The aim here is to find the biaxial strain in the (010) plane at which the density of BaTi2PbO6 (Pmm2) reaches 6.96 g/cm³, within 0.01 g/cm³. This is done with calculations using PBEsol in GPAW 26.7.0. Calculations can only be carried out at the following settings: -1.6, -0.8, 0, +0.8 and +1.6 %.

Starting at 0 %, the calculated value is 7.04 g/cm³.
The current result is too high. From physics it is known that stretching a crystal usually lowers its density. Following this, the next run used +0.8 % and gave 6.97 g/cm³.
With this value inside the tolerance, the search is finished.